Search over biaxial strain in the (0001) plane for a target volume per atom in MgZn2O3 (P3m1)

The target is a volume per atom of 12.443 Å³ ± 0.010 Å³ for MgZn2O3 (P3m1). The biaxial strain in the (0001) plane is varied, and each setting is evaluated with PET-OMat-S in UPET. Of all conceivable settings, runs are possible only at -0.75, 0, +0.75 and +1.5 %.

An initial calculation at 0 % resulted in 12.350 Å³. It is known that stretching a crystal usually gives it more volume. Because the current value is too low, +1.5 % was chosen next, and it yielded 12.530 Å³. From a straight line through the last two points, the target is expected at approximately +0.78 %, so the nearest available setting, +0.75 %, was used next, giving 12.446 Å³. The required value of 12.443 Å³ is reproduced within the tolerance. No further settings were tried.